The task is to find, among 11 crystals of space group I-4m2, one with a Young's modulus of 96.67 GPa within 8.00 GPa. Candidates are calculated one by one with PET-OMAD-S in UPET 0.3.1. From earlier calculations, the candidates have the following values of volume per atom:

| candidate | volume per atom (Å³) |
|---|---|
| ZrHfSi2O8 | 10.8 |
| HfTaNb2C4 | 11.3 |
| Si4Ge5Sn | 22.5 |
| In2CuAsTe2 | 29.3 |
| Al2InSbP2 | 24.7 |
| Si5Ge | 20.4 |
| Zn8Te4SeS3 | 23.8 |
| Al2GaN3 | 10.8 |
| AlGa2In2N5 | 12.7 |
| Al2InAsP2 | 22.8 |
| HfPtRuSi2 | 15.2 |

Earlier results for crystals of space group I-4m2 show that those with a larger volume per atom mostly have a lower Young's modulus. This guides the choice among the candidates. The first candidate is HfTaNb2C4, with a Young's modulus of 385.26 GPa. The value is too high. With a larger volume per atom of 29.3 Å³, In2CuAsTe2 is next and gives 53.32 GPa. By a linear estimate, the target lies at a volume per atom of about 26.9 Å³. The next candidate is Al2InSbP2, nearest at 24.7 Å³, with a result of 81.24 GPa. The last two results, joined by a straight line, call for a volume per atom near 22.2 Å³. Among those left, Si4Ge5Sn (22.5 Å³) is closest. It gives 94.01 GPa. This is the crystal that was looked for, and the search stops here.